Searching crystals that contain platinum for the desired formation energy

Which of 10 crystals that contain platinum has a formation energy of -0.3106 eV/atom, within 0.0100 eV/atom? The candidates were calculated one at a time with PET-OMat-S in UPET to answer this. Known from earlier work, the volume per atom of each candidate appears in the table below.

| candidate | structure | volume per atom (Å³) |
|---|---|---|
| Pd3Pt5Se8 | P1 | 20.45 |
| MnFe9PdPt | Pm | 12.41 |
| Fe3Ni2Pt | P4/mmm | 12.21 |
| CoNiPt | P2/m | 12.62 |
| Co3Pt | Cu3Au type | 12.17 |
| TiPtN2 | R-3m | 10.55 |
| PtIrWMo | Pmm2 | 15.24 |
| SrPt2As2 | P4/nmm | 20.53 |
| Co2Ni5Pt | I4/mmm | 11.53 |
| CoNiPt2 | Cm | 13.39 |

Since earlier results for crystals that contain platinum mostly pair a larger volume per atom with a lower formation energy, candidates were chosen with this in mind.

The first candidate is Fe3Ni2Pt, whose formation energy comes out as -0.0886 eV/atom. Being too high, the result leads to PtIrWMo, a candidate with a larger volume per atom of 15.24 Å³. Its calculation gives -0.3140 eV/atom. The value is close enough to -0.3106 eV/atom to identify this crystal as the one sought, after two runs.